We screened 14 crystals that contain oxygen for a mean nearest-neighbour distance of 2.099 Å, within 0.020 Å, by calculating one candidate at a time with PBE in VASP 6.6.1.

The previously known mean atomic mass of the candidates is tabulated below.

```
candidate,structure,mean atomic mass (u)
Ag4SO,P-43m,80
SrCaHfTiO6,F-43m,45
ZnHgSn2O6,R3,60
LaSn2PbO6,R32,68
Sr2NbSnO6,Fm-3m,48
Al2GaInCu4O8,P2/m,39
LaMnO3,cubic perovskite,48
BaZnCd2O4,P4/mmm,61
Ti3Bi4O12,I4/mmm,62
Ta2PbAs2O9,I4/mmm,62
In2SiGeO7,C2/m,40
NiPO4,P3_121,26
CdO,P4_2/mnm,64
Ca2TaSnO6,P4/mmm,48
```

Among crystals that contain oxygen, a higher mean atomic mass had mostly gone with a larger mean nearest-neighbour distance in earlier results, and this was used to select the next candidate.

1. The search started with Ag4SO and obtained 2.135 Å.
2. The result exceeded the target, so a candidate with a lower mean atomic mass was calculated next. For LaSn2PbO6, with 68 u, the result was 2.218 Å.
3. Against the expected tendency, LaSn2PbO6 gave a value further from the target. The mean atomic mass was therefore not the only factor, and the search went on. Since the value exceeded the target, the next candidate was chosen with a lower mean atomic mass. The calculation for ZnHgSn2O6 (60 u) yielded 2.098 Å.

This crystal was accordingly the one sought, and no further candidates were examined after three runs.